**Tuning the transverse strain of WSi3O8 (C2) by strain along [001] under uniaxial stress**

The question is which strain along [001] under uniaxial stress gives WSi3O8 (C2) a transverse strain of -0.16 %, allowing 0.02 %. It is settled by PBEsol calculations in VASP. Calculations are available only at the following settings: -2, -1, +1 and +2 %.

Starting at -2 % yields 0.09 %.

The value so far is too high. Since a crystal that is stretched in one direction usually shrinks across it, the next setting is +1 %, on the side this points to. It gives -0.16 %. With that, the result lies within the tolerance, and the search stops after two runs.